The task is to pick from 15 crystals of space group Pmm2 one whose maximum zone-centre phonon frequency without LO shift is 285 cm⁻¹, to within 20 cm⁻¹. I run GFN1-xTB calculations in tblite 0.8.0 for one candidate after another. From earlier calculations, the candidates have the following volumes per atom.

| candidate | volume per atom (Å³) |
|---|---|
| Ga4SbAsP2 | 24.30 |
| Ga5SbAs6 | 24.86 |
| Al4AsP3 | 21.43 |
| TaWMo2Se8 | 19.07 |
| Si5Ge6Sn | 23.79 |
| Si4Ge3Sn | 23.97 |
| Al8As7P | 21.61 |
| In3BAs2P2 | 22.74 |
| Ga4SbAs2P | 24.74 |
| GaIn3As3N | 23.10 |
| TaW2MoS8 | 16.98 |
| AlB3As2P2 | 17.43 |
| B4SbAsP2 | 13.29 |
| In6AsP5 | 26.83 |
| Al3GaSbAs3 | 23.15 |

In earlier results for crystals of space group Pmm2, the maximum zone-centre phonon frequency without LO shift is mostly lower when the volume per atom is larger. This tells me which candidate to try.

I begin with Al4AsP3 and get a maximum zone-centre phonon frequency without LO shift of 397 cm⁻¹. To bring the value down I need a larger volume per atom, so I calculate Si4Ge3Sn (23.97 Å³) and find 354 cm⁻¹. Too high. I move to a larger volume per atom and choose Ga5SbAs6 (24.86 Å³), which gives 241 cm⁻¹. I draw a straight line through the last two results. It meets the target at a volume per atom near 24.51 Å³, so I take Ga4SbAsP2, with 24.30 Å³, and get 311 cm⁻¹. The value is too high, so the next candidate is Ga4SbAs2P, with a larger volume per atom of 24.74 Å³. It yields 301 cm⁻¹. This is the crystal I was looking for, found after five runs.